## Tuning the band gap of PbTiO3 (P4mm) through the biaxial strain in the (110) plane

For PbTiO3 (P4mm), the biaxial strain in the (110) plane is varied until the band gap reaches 1.985 eV within 0.004 eV. Each run is a PBE calculation in GPAW 26.7.0. At present, the runs are limited to -2, -1, 0, +1 and +2 %.

The search opens with a run at -1 %, which gives 1.913 eV. This is too low, and one run does not show which way to go, so a second run follows at 0 %. It gives 1.952 eV. A linear estimate from the previous two runs gives about +0.8 %. Next comes +1 %, the nearest available setting, with 1.975 eV. Still short of the target, though in the right direction. Going on to +2 % gives 1.984 eV. This is within the tolerance, so the search ends here.

Each run mentioned so far is given below, in order of execution.

| strain (%) | band gap (eV) |
|---|---|
| -1 | 1.913 |
| 0 | 1.952 |
| 1 | 1.975 |
| 2 | 1.984 |